This section searches 13 crystals that contain silicon for a density of 4.5 g/cm³ within 0.2 g/cm³, calculating one candidate at a time with PBEsol in SIESTA. The candidates are listed below with their mean atomic mass, which is known beforehand.

<table>
<tr><th>candidate</th><th>structure</th><th>mean atomic mass (u)</th></tr>
<tr><td>TiPd2PtSi3Ge</td><td>Pm</td><td>76.58</td></tr>
<tr><td>Hf2SiGeO8</td><td>I-4m2</td><td>48.81</td></tr>
<tr><td>ZrCo2Si2</td><td>I4/mmm</td><td>53.05</td></tr>
<tr><td>TaSiGe2</td><td>P-4m2</td><td>88.57</td></tr>
<tr><td>CdAu2SiS4</td><td>I-42m</td><td>82.83</td></tr>
<tr><td>Si4Ge3Sn3</td><td>Imm2</td><td>68.64</td></tr>
<tr><td>Si2Pb</td><td>P3m1</td><td>87.79</td></tr>
<tr><td>NaSiSn</td><td>P4/nmm</td><td>56.59</td></tr>
<tr><td>Si2GeN4</td><td>Imma</td><td>26.40</td></tr>
<tr><td>ScZrCu2Si4</td><td>P4mm</td><td>46.95</td></tr>
<tr><td>Ti2NiPt3Si2</td><td>Pm</td><td>99.48</td></tr>
<tr><td>Si5Sn</td><td>C2/m</td><td>43.19</td></tr>
<tr><td>Sc2ZnSi</td><td>P4/mmm</td><td>45.84</td></tr>
</table>

For crystals that contain silicon, previous calculations indicate that the density is mostly higher where the mean atomic mass is higher. The candidates are selected on this basis.

The first candidate is TiPd2PtSi3Ge, whose density comes out as 8.4 g/cm³. Since the value is too high, the search moves to a lower mean atomic mass and takes Si5Sn (43.19 u), which yields 3.2 g/cm³. Joining the two most recent results by a straight line indicates a mean atomic mass of about 51.54 u. Among those left, ZrCo2Si2 (53.05 u) lies nearest and gives 6.7 g/cm³. A straight line through the two latest results reaches the target at a mean atomic mass near 46.85 u. With 46.95 u, ScZrCu2Si4 is the nearest remaining candidate and gives 5.1 g/cm³. By a linear estimate, the target corresponds to a mean atomic mass of about 44.66 u. The candidate nearest to this, Sc2ZnSi at 45.84 u, yields 4.4 g/cm³. With this result the search among the crystals is complete, after five runs.